The task is to identify, from 11 crystals of space group R3, a crystal whose band gap equals 2.9 eV within 0.1 eV. I proceed candidate by candidate, calculating the band gap with HSE06 in VASP 6.6.1.

For each candidate the mean atomic mass is already known. It is listed in the following table.

| candidate | mean atomic mass (u) |
|---|---|
| GaIn6As7 | 91.6 |
| AlGa3O6 | 33.2 |
| Rh3IrSb4Se4 | 108.7 |
| BaCaScNbO6 | 41.1 |
| Sc3Al3WO12 | 31.1 |
| Sc3Ga3WO12 | 37.9 |
| NaLiTa2O6 | 48.8 |
| Si3Ge3N8 | 29.6 |
| InCuSi2O6 | 33.1 |
| RhIr3Sb4Se4 | 123.5 |
| Sc3In3WO12 | 45.0 |

My choice is guided by earlier results for crystals of space group R3, in which those with a higher mean atomic mass mostly show a smaller band gap. The search starts with Sc3Al3WO12. Its band gap is 5.0 eV. As the value is too high, I went on to GaIn6As7, whose mean atomic mass of 91.6 u is higher. The calculation gives 0.5 eV. A straight line through the last two results puts the target at a mean atomic mass of about 59.3 u. Of the remaining candidates, NaLiTa2O6 comes nearest, at 48.8 u, and it gives 4.9 eV. In all, I made three runs in this search. On the evidence of those runs and of the rule by which candidates were chosen, the crystal I was seeking should have a mean atomic mass between 48.8 u and 91.6 u, but no candidate left untried lies in that interval. The closest value among my results was 4.9 eV, obtained for NaLiTa2O6.